The question here is which of 14 crystals of three elements has a minimum direct gap of 1.3 eV, within 0.2 eV. The minimum direct gap is calculated with G0W0@PBEsol in VASP, one candidate at a time. These calculations start from structures previously relaxed with PBEsol.

The mean atomic mass of each candidate is already known and is listed below.

| candidate | structure | mean atomic mass (u) |
|---|---|---|
| Tl3SbS3 | R3m | 118.7 |
| ZnPbS2 | P-4m2 | 84.2 |
| YInN2 | R-3m | 57.9 |
| Hf3SiO8 | Cmmm | 57.6 |
| NaNbSe2 | P6_3/mmc | 68.5 |
| TaFeSb | half-Heusler | 119.5 |
| NaCoO2 | R-3m | 28.5 |
| SrCdF4 | R-3m | 46.0 |
| GeSiC2 | P-4m2 | 31.2 |
| Zn4SeS3 | P3m1 | 54.6 |
| GaAlN2 | P4/mmm | 31.2 |
| K2MgH4 | I4/mmm | 15.2 |
| AlGa2P3 | I-4m2 | 43.2 |
| BaSnO3 | cubic perovskite | 60.8 |

For crystals of three elements, a higher mean atomic mass mostly goes with a smaller minimum direct gap, as earlier results show. We use this to choose among the candidates. We begin with AlGa2P3, which gives 2.4 eV. This is too high, so we turn to a crystal with a higher mean atomic mass: BaSnO3, with 60.8 u. It gives 2.5 eV. With BaSnO3 the result moved away from the target, so the mean atomic mass does not account for everything. Being above the target, this points to a higher mean atomic mass, so we try ZnPbS2 at 84.2 u. It yields 2.1 eV. The value lies above the target, so the next candidate should have a higher mean atomic mass. We choose Tl3SbS3 (118.7 u) and obtain 1.7 eV. The result is too high. Following the rule of thumb, we pick TaFeSb, which has a higher mean atomic mass of 119.5 u, and obtain 1.2 eV. The result agrees with 1.3 eV within the tolerance, so this is the crystal that was sought.